Our question is simple to state: what strain along [110] under uniaxial stress brings the Fermi velocity of Ta (bcc) to 6.07 ×10⁵ m/s, to within 0.01 ×10⁵ m/s? Calculations with r2SCAN in VASP 6.6.1 will tell us. Runs are available at 0, +0.8, +1.6 and +2.4 % and at no other settings.

A first calculation at 0 % yields 6.17 ×10⁵ m/s.

The value from the first run, made at the end of the range, is too high. The remaining settings all lie on one side, so +0.8 % comes next. It yields 6.14 ×10⁵ m/s.

From a linear estimate through the last two runs we get about +2.67 %, so we run at the nearest available setting, +2.4 %. It gives 6.00 ×10⁵ m/s.

A linear estimate from the last two runs points to about +1.60 %. The nearest setting available is +1.6 %, and there the result is 6.07 ×10⁵ m/s.

This lies within the tolerance, so we are done.

The runs described so far are summarised below, in the order in which they were done.

```
strain (%)  mean Fermi velocity (×10⁵ m/s)
0                                     6.17
0.8                                   6.14
2.4                                   6.00
1.6                                   6.07
```